Which of 11 films with (010) faces that contain silicon has a maximum atomic spin moment of 0.669 μB, within 0.020 μB? We calculate the maximum atomic spin moment with PBE in GPAW, one candidate at a time. Earlier calculations give the mean nearest-neighbour distance of each candidate:

```
candidate	crystal structure	film	mean nearest-neighbour distance (Å)
ZrHfTi2Si4(010)	–	10 Å, Zr at the surface	2.522
TiPtSi2(010)	–	7 Å, Ti at the surface	2.460
Ti4AlGaSi2(010)	–	10 Å, Al at the surface	2.552
TiMoSi2(010)	–	8 Å, Mo at the surface	2.641
Ti4GaSi2Ge(010)	–	10 Å, Ge at the surface	2.534
La2Ni2SiC3(010)	–	9 Å, Si at the surface	1.978
HfTi2TaSi4(010)	–	10 Å, Ta at the surface	2.505
LaCeAl2Si2(010)	Imm2	8.5 Å	2.677
CoPtSi2(010)	–	7 Å, Co at the surface	2.249
HfTi2NbSi4(010)	–	10 Å, Nb at the surface	2.506
Ti4GaCdSi2(010)	–	10 Å, Cd at the surface	2.608
```

For films with (010) faces that contain silicon, a larger mean nearest-neighbour distance mostly means a larger maximum atomic spin moment. We use this to choose the next candidate.

We calculate TiPtSi2(010) first. It gives 0.128 μB. This is too low. So the next crystal should have a larger mean nearest-neighbour distance. We take LaCeAl2Si2(010), with mean nearest-neighbour distance 2.677 Å. It gives 0.855 μB. A straight line through the last two results puts the target at a mean nearest-neighbour distance of about 2.621 Å. Of the remaining candidates, Ti4GaCdSi2(010) comes nearest (2.608 Å). It gives 0.671 μB. So the search ends with this crystal, close enough to 0.669 μB.